## Finding the biaxial strain in the (0001) plane that gives Si6GeC5 (P31m) a target minimum direct gap

Which biaxial strain in the (0001) plane brings the minimum direct gap of Si6GeC5 (P31m) to 1.68 eV, within 0.03 eV? The answer is sought with LDA in CP2K. The structures used here had first been relaxed with PBE. Calculations are available only at the following settings: -2, -1, 0, +1 and +2 %.

Starting at 0 %, the run gives 1.56 eV. The value is below the target, but the direction is not yet known, so we try −2 %. This gives 1.25 eV. A straight line through the last two runs reaches the target at about +0.8 %. The nearest available setting is +1 %, which gives 1.70 eV. The result is close enough to the target of 1.68 eV, and the search stops here.

The table below lists every run described above, in the order in which it was made.

| strain (%) | minimum direct gap (eV) |
|---|---|
| 0 | 1.56 |
| −2 | 1.25 |
| 1 | 1.70 |